## A target density among crystals that contain oxygen

The target is a density of 5.96 g/cm³, with a tolerance of 0.04 g/cm³, among 9 crystals that contain oxygen. Each candidate is calculated in turn with AM05 in VASP. Known values of mean atomic mass for all candidates are listed here.

```
candidate  structure  mean atomic mass (u)
NbAlCO          P3m1                  37.0
LaCuPO        P4/nmm                  62.4
BaPbO2          R-3m                  94.1
ScGaCu2O4      P-3m1                  38.2
Sr2HfSnO6       I4/m                  56.8
Li2TaNbO6         R3                  38.4
Zr2TiGeO8        I-4                  35.9
BaTiO3           R3m                  46.6
ZnCdO2           R3m                  52.4
```

The choice of candidates follows a pattern seen in earlier results for crystals that contain oxygen: a higher mean atomic mass mostly comes with a higher density.

1. First in line is ScGaCu2O4, with a density of 5.36 g/cm³.
2. With the result too low, Sr2HfSnO6 follows, having a higher mean atomic mass of 56.8 u. It gives 7.04 g/cm³.
3. Drawing a straight line through the last two points, the target lies near a mean atomic mass of 44.8 u. The closest candidate left is BaTiO3, at 46.6 u, with a result of 5.96 g/cm³.

With this result, the search has found its crystal.